The question is which of 12 crystals of space group Cm has a density of 5.12 g/cm³, within 0.20 g/cm³. We calculate the density with GFN1-xTB in tblite, one candidate at a time. The table gives the mean atomic mass for each candidate, which we have already.

```
candidate    mean atomic mass (u)
In4SbAs2P                    95.2
Al4Ga4As3P5                  47.9
Ga3In3AsP5                   65.3
Al12Sb2AsP9                  38.4
Ga7SbAs7P                    72.8
TaWMo2Se8                    99.0
Al6GaAs6P                    50.9
Al5Ga3As7P                   56.2
Al4Ga4P7N                    38.6
Al5AsP3N                     31.7
SiC                          20.0
W2Se3S                      106.1
```

Among crystals of space group Cm, a higher mean atomic mass has mostly gone with a higher density in earlier results, so we can use the mean atomic mass as a guide.

First we calculate Al5Ga3As7P. The result is 4.17 g/cm³.

Too low. We go to a higher mean atomic mass and take Ga3In3AsP5, whose mean atomic mass is 65.3 u. That gives 4.48 g/cm³.

We're under the target, so the next candidate should have a higher mean atomic mass. In4SbAs2P has 95.2 u, and it comes out at 5.57 g/cm³.

A straight line through the last two results puts the target at a mean atomic mass of about 82.9 u. Of the crystals left, Ga7SbAs7P comes nearest with 72.8 u, and it gives 5.16 g/cm³.

This result falls within the tolerance, which makes this crystal the one being looked for.